At which strain along [100] under uniaxial stress does the minimum direct gap of PbSbS2Br (C2/m) reach 2.01 eV, within 0.01 eV? Calculations with HSE06@PBE in GPAW answer this. We take the structures as relaxed with PBEsol and do not relax them again. Each candidate setting must come from this list: -1, 0, +1 and +2 %.

Starting at +1 %, we get 2.05 eV. This exceeds the target. A second setting, +2 %, tells us more: it gives 2.07 eV. A linear estimate from the last two results points to about -1.0 %. We run the closest setting, -1 %, and get 1.97 eV. A straight line through the last two runs reaches the target at about +0.2 %. The nearest available setting is 0 %, and it gives 2.01 eV. That is within the tolerance, so the search stops here.

The following table collects each calculation from the text, in the sequence in which it ran.

```
strain (%)  minimum direct gap (eV)
1                              2.05
2                              2.07
-1                             1.97
0                              2.01
```